## A screen of crystals that contain gallium by minimum direct gap

To find a crystal with a minimum direct gap of 0.843 eV, within 0.200 eV, candidates from a set of 11 crystals that contain gallium are calculated one by one. The calculations use PBEsol in VASP 6.6.1.

The table below lists the mean atomic mass of each candidate, which was known before the search began.

<table>
<tr><th>candidate</th><th>structure</th><th>mean atomic mass (u)</th></tr>
<tr><td>Al3GaAs3P</td><td>Pm</td><td>50.8</td></tr>
<tr><td>ZnGa2Se2S2</td><td>C2</td><td>61.0</td></tr>
<tr><td>CsGaF4</td><td>I-4m2</td><td>46.4</td></tr>
<tr><td>Rb2KGaF6</td><td>Fm-3m</td><td>39.4</td></tr>
<tr><td>Ga4AsP3</td><td>R3m</td><td>55.8</td></tr>
<tr><td>ZnGaTlO4</td><td>R3m</td><td>57.6</td></tr>
<tr><td>ScGaO3</td><td>I4/mcm</td><td>32.5</td></tr>
<tr><td>Al2Ga3Sb3As2</td><td>Imm2</td><td>77.8</td></tr>
<tr><td>ScGa2In3P6</td><td>Cm</td><td>59.6</td></tr>
<tr><td>AlGa3As3P</td><td>R3m</td><td>61.5</td></tr>
<tr><td>MgTiGaIr</td><td>F-43m</td><td>83.5</td></tr>
</table>

Within crystals that contain gallium, previous results show an opposite trend between the two properties: as the mean atomic mass increases, the minimum direct gap mostly decreases. The next candidate is chosen with this in mind.

First, Rb2KGaF6 is calculated. Its minimum direct gap is 6.073 eV. Too high, so the next choice is Al2Ga3Sb3As2, whose mean atomic mass is higher (77.8 u). The result is 0.252 eV. To bring the result up, the search picks a crystal with a lower mean atomic mass: ZnGa2Se2S2 (61.0 u). It gives 1.751 eV. To bring the result down, the search picks a crystal with a higher mean atomic mass: AlGa3As3P (61.5 u). It gives 0.921 eV. This crystal meets the target of 0.843 eV, which ends the search.